# Band gap across crystals of space group R-3 that contain oxygen: finding a suitable candidate

The task is to find which of 10 crystals of space group R-3 that contain oxygen has a band gap of 0.591 eV, within 0.100 eV. The band gap is computed with rSCAN in VASP 6.6.1, one candidate at a time. Keep in mind that the geometries come from an earlier relaxation with PBEsol.

For each candidate the mean atomic mass is known in advance. The values are as follows.

| candidate | mean atomic mass (u) |
|---|---|
| La2AlGaO6 | 47.1 |
| LiNbO3 | 29.6 |
| TiRuBi2O6 | 66.3 |
| MgGeO3 | 29.0 |
| Mg3SeO6 | 24.8 |
| LiBiO3 | 52.8 |
| ZnSnO3 | 46.4 |
| VInO3 | 42.8 |
| CaZnC2O6 | 22.5 |
| Al3GaO6 | 24.7 |

For crystals of space group R-3 that contain oxygen, previous results indicate that the band gap mostly falls as the mean atomic mass rises: a higher mean atomic mass tends to mean a smaller band gap. The choice of candidate follows this trend.

1. Run 1: La2AlGaO6, giving 4.878 eV.
2. Since the value is too high, the next choice is TiRuBi2O6, whose mean atomic mass of 66.3 u is higher. It yields 0.547 eV.

That result is within the tolerance, so this crystal is the one sought.